The aim is the biaxial strain in the (0001) plane at which SiGe3 (R3m) has a band gap of 0.38 eV, to within 0.02 eV. Calculations use GLLB-SC in GPAW. The calculations start from structures already relaxed with PBEsol. The choice is limited to -2.25, -1.5, -0.75 and 0 %, since calculations are possible at these settings and at no others.

The search begins at 0 %, with a result of 0.67 eV. The first run used the setting at one end of the range, and its result was too high. Only settings on one side remain, so the next run used -1.5 %, which gave 0.48 eV. A linear estimate puts the target at roughly -2.29 %, so the next run is at -2.25 %, the closest setting. It gives 0.37 eV. At -2.25 %, the value of 0.37 eV meets the target of 0.38 eV, after three runs in all.